## The shear strain between [100] and [010] at which CoNi3Si3Ge (Pm) reaches a desired mean nearest-neighbour distance

We look for the shear strain between [100] and [010] that brings the mean nearest-neighbour distance of CoNi3Si3Ge (Pm) to 2.2555 Å, within 0.0007 Å, using PBEsol calculations in VASP 6.6.1. Each candidate setting must come from this list: 0, +2.25, +4.5 and +6.75 %.

A first calculation at 0 % yields 2.2688 Å. The search starts at an extreme setting, and the value there is too high. That leaves only one direction to go. Setting +2.25 % comes next and yields 2.2651 Å. A straight line through the last two runs reaches the target at about +8.1 %. The nearest available setting is +6.75 %, and it gives 2.2558 Å. This one is within the tolerance, and the search finishes.